Setting the mean nearest-neighbour distance of Cs2Pb2Br3Cl3 (P-4m2) through the biaxial strain in the (001) plane

At what biaxial strain in the (001) plane does the mean nearest-neighbour distance of Cs2Pb2Br3Cl3 (P-4m2) reach 3.1651 Å, to within 0.0020 Å? This is answered with a series of PBE calculations in GPAW 26.7.0. No intermediate settings are available, as runs are limited to 0, +1, +2 and +3 %.

The first run, at 0 %, gives 3.1520 Å.

At this point the result is too low. It is known that stretching a crystal usually moves its atoms apart, so the search moves to +2 %, obtaining 3.1791 Å.

The last two runs, joined by a straight line, point to about +1.0 %. Running at the nearest available setting, +1 %, gives 3.1664 Å.

The result is close enough to 3.1651 Å, and the search stops here after three runs.